A search among crystals of space group P2_1/m for a prescribed band gap

Which of 10 crystals of space group P2_1/m has a band gap of 2.371 eV (tolerance 0.200 eV)? Candidates are evaluated sequentially with PBE0@PBE in GPAW 26.7.0. The calculations used structures relaxed at the PBEsol level. Known values of mean atomic mass for all candidates are as follows.

```
candidate,mean atomic mass (u)
AlBiS3,66.4
GaBiS3,75.0
MgSnO2,43.8
Mg2ZnO3,27.0
InBiS3,84.0
LaLuO3,72.4
Bi4SeS5,107.5
HfSi2N4,41.5
NaHO,13.3
RbSO2F,33.7
```

Previous results for crystals of space group P2_1/m establish a tendency for the band gap to be smaller where the mean atomic mass is higher. The search makes use of this. The first calculation, for Mg2ZnO3, yields 5.682 eV. This is above the target, so the next candidate has a higher mean atomic mass: InBiS3, with a mean atomic mass of 84.0 u. It gives 2.562 eV. This is the crystal that was sought, and the search ends.